Finding the pressure at which ZnPt (P4/mmm) attains a chosen lattice parameter c

This section concerns the pressure needed for the lattice parameter c of ZnPt (P4/mmm) to reach 3.510 Å, within a tolerance of 0.003 Å. I ran optB88-vdW calculations in CP2K at successive settings. Calculations can be carried out only at the following settings: 0, 2.5, 5 and 7.5 GPa.

I started the search at 0 GPa, which gave 3.549 Å. Given that pressure usually shortens the lattice parameters, and that the value so far was too high, the appropriate next setting was 5 GPa. At this setting I found 3.509 Å. The result agrees with the target within the tolerance, and the search was complete after two runs. From the runs performed, I estimate that exactly 3.510 Å corresponds to about 4.88 GPa.